Which of the crystals that contain magnesium has the band gap I was after

To find which of 12 crystals that contain magnesium reaches a band gap of 10.3 eV (within 0.1 eV), I ran DD-RSH-CAM in VASP on one candidate after another. For the structures I used HSE06 relaxations done in advance, with a different method from the one used here. For each candidate I already had the mean atomic mass, shown in this table.

| candidate | mean atomic mass (u) |
|---|---|
| Mg2ScCuS4 (Amm2) | 35.7 |
| Ca2Mg4Se3S3 (P2/m) | 42.5 |
| Mg2SiGeAs4 (I-4) | 56.1 |
| Mg2Cd3Se5 (I-4m2) | 78.1 |
| Mg2ScCuS4 (I-42m) | 35.7 |
| Mg2GeSnO6 (C2/m) | 33.6 |
| MgS (wurtzite) | 28.2 |
| MgCdS2 (P-4m2) | 50.2 |
| MgSiO3 (R-3) | 20.1 |
| Mg2Cd3S5 (I-4m2) | 54.6 |
| Mg2TeS (Cm) | 52.1 |
| CaMg2S3 (P-3m1) | 30.8 |

Earlier results for crystals that contain magnesium suggest that the band gap is mostly smaller when the mean atomic mass is higher. That guided my choice.

I started with CaMg2S3, which gives 4.4 eV. To bring the value up, MgSiO3 is chosen for its lower mean atomic mass (20.1 u). Result: 10.3 eV. This is the one, and the search ends here.